For AlBN2 (P-4m2), we seek the biaxial strain in the (110) plane that yields a Debye temperature of 1197.17 K to within 1.00 K, by means of PBEsol calculations in Quantum ESPRESSO. No settings other than -2, -1, 0, +1 and +2 % were included in the calculations.

A first run is performed at +2 % and gives 1175.59 K. With the extreme setting yielding an insufficient value in the first run, the remaining candidates all lie on a single side. The subsequent calculation at 0 % returns 1192.74 K. Moving further in the same direction, to −1 %, is required, as the last step did not go far enough. The result is 1197.55 K. Agreement with 1197.17 K is thus achieved within the tolerance, concluding the search after three runs.